Target: a static permittivity of 9.7, within 0.2, among 14 crystals that contain tellurium. Each candidate is calculated in turn with PBEsol in the unnamed code. Known minimum direct gap of the candidates, from previous calculations:

| candidate | minimum direct gap (eV) |
|---|---|
| Mg3BeTe4 (P-43m) | 2.4 |
| MgCdTe2 (P-4m2) | 1.4 |
| MgZnTe2 (P-4m2) | 1.5 |
| Mg2Zn2CdTe5 (I-4m2) | 1.3 |
| Mg4TeSe2S (Pm) | 1.9 |
| NaAlTe2 (I-42d) | 2.2 |
| Th2TeN2 (I4/mmm) | 1.5 |
| BeTeO4 (I-4) | 3.0 |
| Ba3SrTe4 (Pm-3m) | 1.5 |
| CdPbTe2 (Pmc2_1) | 1.3 |
| MgTe (P4_2/mnm) | 2.3 |
| MgZn2Te3 (Imm2) | 1.5 |
| CaTe (P6_3/mmc) | 2.3 |
| SrPtTeO6 (P312) | 2.4 |

Among crystals that contain tellurium, a larger minimum direct gap has mostly gone with a lower static permittivity in earlier results. The choice is guided by this.

The search starts with CaTe, for which a static permittivity of 8.4 is obtained.

Below target, so the next candidate has a smaller minimum direct gap: NaAlTe2 at 2.2 eV, giving 9.1.

To bring the result up, MgZnTe2 is calculated next, with a smaller minimum direct gap of 1.5 eV. It gives 9.7.

This crystal is the one sought, and the search ends.